The aim is to find the biaxial strain in the (001) plane at which the Fermi velocity of CuBr2 (C2/m) equals 3.45 ×10⁵ m/s, within a tolerance of 0.01 ×10⁵ m/s. The calculations use LDA in GPAW 26.7.0 with local orbitals. The structures used here are those obtained from a previous relaxation with r2SCAN+D3(BJ). The set of settings at which calculations were possible is limited to -1.6, -0.8, 0, +0.8 and +1.6 %.

The first calculation, at 0 %, gives 3.48 ×10⁵ m/s. The result exceeds the target, but one run alone does not show which way to move. A second run at -0.8 % gives 3.51 ×10⁵ m/s. A straight line through the preceding two runs meets the target at approximately +0.80 %. Since +0.8 % is the nearest setting available, the calculation is made there, giving 3.45 ×10⁵ m/s. With 3.45 ×10⁵ m/s at +0.8 %, the target of 3.45 ×10⁵ m/s is reached within the tolerance after three runs in total.